At what biaxial strain in the (001) plane does the density of YNbSiGeS8 (I-4m2) reach 3.448 g/cm³, within 0.008 g/cm³? We answer this with PBE calculations in the unnamed code. Runs are limited to -3, -2, -1 and 0 %, and no intermediate settings are available.

At 0 %, the starting point, the result is 3.343 g/cm³. So far the value is too low. It is known that stretching a crystal usually lowers its density. The search therefore moves to -2 %, which gives 3.443 g/cm³. With this, the target of 3.448 g/cm³ is met within the tolerance, and the search stops here.